Finding a wanted effective hole mass among crystals that contain sulfur

Among 14 crystals that contain sulfur, you look for an effective hole mass of 0.26 mₑ, with a tolerance of 0.05 mₑ. The calculations run one by one in the unnamed code with r2SCAN+D4.

Previous calculations supply the minimum direct gap of all candidates, listed below.

```
candidate    structure  minimum direct gap (eV)
Ag3SI               R3                      1.4
Ga4TeSe2S         P3m1                      1.1
Al2Se2S           Imm2                      2.7
Bi4SeS5             Pm                      1.0
SiS2              Ibam                      3.5
Ag2SO4            Fddd                      2.0
BaSrCu2S2F2       P4mm                      2.0
In2SeS             R3m                      1.0
InAg2BS4           I-4                      1.8
AlAuS2        P6_3/mmc                      2.2
H4CSN2          P2_1/c                      4.8
InS               C2/m                      2.0
Zn5SeS4            R3m                      2.2
Na3SI            Pm-3m                      3.2
```

Earlier results for crystals that contain sulfur show that a larger minimum direct gap mostly goes with a larger effective hole mass. We use this to choose the next candidate.

The search begins with Al2Se2S. The calculation yields an effective hole mass of 1.23 mₑ.

Since the value exceeds the target, Ag3SI comes next, with a smaller minimum direct gap of 1.4 eV. It gives 1.13 mₑ.

That is too high, so the next candidate has a smaller minimum direct gap: In2SeS, with 1.0 eV. It gives 0.29 mₑ.

The value is close enough to 0.26 mₑ, so this crystal is the answer.